Problem: find a crystal among 9 crystals that contain scandium with a band gap of 0.40 eV, within 0.10 eV. Method: calculate the band gap with BLYP in VASP, candidate by candidate. All crystal structures had first been relaxed with PBEsol, and the calculations start from these. We already know the mean atomic mass of each candidate. The values are these:

| candidate | structure | mean atomic mass (u) |
|---|---|---|
| Sc3AlO6 | R3 | 25.8 |
| Lu4ScAl2GaO12 | R3 | 53.0 |
| ScAlN2 | R3m | 25.0 |
| ScPdSb | half-Heusler | 91.0 |
| ScTaAl2 | Pmn2_1 | 70.0 |
| K2ScTlBr6 | Fm-3m | 80.7 |
| LuScZr2O7 | Imma | 46.8 |
| ScZn2Al3O8 | R-3m | 27.5 |
| Sc2GaN3 | I4/mmm | 33.6 |

The choice is guided by earlier results for crystals that contain scandium, in which a higher mean atomic mass mostly comes with a smaller band gap.

The first candidate is Sc3AlO6, with a band gap of 4.43 eV. This is too high, so the next candidate should have a higher mean atomic mass: ScPdSb, with 91.0 u. It gives 0.34 eV. No further crystals need to be checked, since this one is within the tolerance of the target.